The question was at which share of Cd replaced by Mg the transverse speed of sound of Cd4TeSeS2 (Pm) comes to 1.872 km/s, within 0.050 km/s. I answered it by calculations with PET-MAD-S 1.6+D3(BJ) in UPET. Only the settings 12.5, 50, 87.5 and 100 % can be run, and no values in between.

A first run at 100 % gave a value of 2.423 km/s. With the extreme setting of the first run giving too high a result, every remaining candidate lay on a single side of it. Of these, 50 % was tried next, and the calculation returned 1.955 km/s. The value moved toward the target without reaching it. Continuing in the same direction, the run at 12.5 % gave 1.728 km/s. The target of 1.872 km/s falls between the results for the neighbouring settings 12.5 % and 50 %. Since neither result is within the tolerance, no setting qualifies. The best available is 50 %, with 1.955 km/s, and a linear estimate between the two results gives about 36 %.